Matching a set formation energy within crystals that contain aluminium

Among 8 crystals that contain aluminium, one with a formation energy within 0.02 eV/atom of -0.44 eV/atom is sought. Calculations with BLYP+D3 in SIESTA 5.4.2 are run for one candidate at a time. The table below lists the mean nearest-neighbour distance of each candidate, taken from earlier calculations.

| candidate | structure | mean nearest-neighbour distance (Å) |
|---|---|---|
| Al2GaSb2As | I-4m2 | 2.6239 |
| AlInCu2S4 | I-4 | 2.3304 |
| Al3Sb2As | P3m1 | 2.6132 |
| Al2InSb3 | P3m1 | 2.7357 |
| Al2InBi3 | P3m1 | 2.8280 |
| AlInCu2Te4 | I-4 | 2.6377 |
| Al2GaAsP2 | I-4m2 | 2.4207 |
| AlInCu2Se4 | I-4 | 2.4540 |

Earlier results for crystals that contain aluminium show that those with a larger mean nearest-neighbour distance mostly have a higher formation energy. This guides the choice of candidates.

A first calculation for AlInCu2S4 yields a formation energy of -0.97 eV/atom.

Since the value is below the target, a candidate with a larger mean nearest-neighbour distance is chosen: AlInCu2Te4, at 2.6377 Å. Its result is -0.33 eV/atom.

A linear estimate from the last two results gives a mean nearest-neighbour distance of about 2.5849 Å. With 2.6132 Å, Al3Sb2As is the closest of the remaining crystals, and it yields -0.50 eV/atom.

That is too low, so a crystal with a larger mean nearest-neighbour distance comes next: Al2GaSb2As, with 2.6239 Å. It gives -0.45 eV/atom.

This is the crystal that was looked for, so the search ends here.